### Biaxial strain in the (100) plane as a control of the maximum zone-centre phonon frequency without LO shift in TiSi2O6 (C2)

For TiSi2O6 (C2), we seek the biaxial strain in the (100) plane giving a maximum zone-centre phonon frequency without LO shift of 1111 cm⁻¹, with a tolerance of 1 cm⁻¹, from PBEsol calculations carried out in VASP. Calculations are available only at -1, 0, +1 and +2 %.

Starting at 0 %, we obtain 1093 cm⁻¹. The result lies below the target. To establish the direction, a second run at +1 % is needed, and it gives 1102 cm⁻¹. From the last two runs, a linear estimate puts the target at about +2.0 %. The closest available setting is +2 %, which gives 1111 cm⁻¹. The result meets the target of 1111 cm⁻¹ within the tolerance, ending the search after three runs.